# Tuning of LuAlO3 (P6_3/mmc) toward a target mean nearest-neighbour distance by means of the biaxial strain in the (10-10) plane

Calculations with PBEsol, performed in VASP, are used to find the biaxial strain in the (10-10) plane that brings the mean nearest-neighbour distance of LuAlO3 (P6_3/mmc) to 1.916 Å within 0.001 Å. The set of settings for which runs are possible is limited to -1.5, -1, -0.5 and 0 %.

Starting at -1.5 %, the calculation yields 1.910 Å. It is known that stretching a crystal usually moves its atoms apart. With the value so far too low, -0.5 % was therefore calculated next, giving 1.922 Å. The last two runs define a straight line that meets the target near -1.00 %. The closest setting that can be used is -1 %, which gives 1.916 Å. Since the deviation from 1.916 Å is within the tolerance, this setting was accepted and the search was terminated after three runs.

The calculations discussed in this section are collected below, listed in the order in which they were made.

```
strain (%)  mean nearest-neighbour distance (Å)
-1.5                                      1.910
-0.5                                      1.922
-1                                        1.916
```